# The mean nearest-neighbour distance of Hf2SiSnO8 (I-4m2) as a function of biaxial strain in the (100) plane, with a search for a target value

For Hf2SiSnO8 (I-4m2), I want the biaxial strain in the (100) plane that puts the mean nearest-neighbour distance at 1.831 Å, within 0.002 Å. The runs use PBE in CP2K 2026.2. The available settings are -2, -1, 0, +1 and +2 %, and I have no runs between them.

The run at +2 % comes first and gives 1.860 Å. So far the result is too high, and stretching a crystal usually moves its atoms apart. I therefore tried 0 % next and got 1.851 Å.

The last step went the right way but not far enough, so I go on to −2 %. It gives 1.830 Å. It meets the target of 1.831 Å within the tolerance, so I made no further runs. Interpolating between the runs, I estimate that exactly 1.831 Å lies at about −1.90 %.